I search for the strain along [1-100] under uniaxial stress at which the volume per atom of NbMoS4 (R3m) comes to 17.348 Å³, accepting a deviation of 0.010 Å³. Each run is an LDA calculation in SIESTA 5.4.2. Only the following settings can be computed: -0.8, 0, +0.8 and +1.6 %.

Starting at 0 %, I get 17.278 Å³. The result is too low. I know that stretching a crystal usually gives it more volume, so the next setting is +0.8 %. It gives 17.350 Å³. This is within the tolerance, so the search ends here after two runs.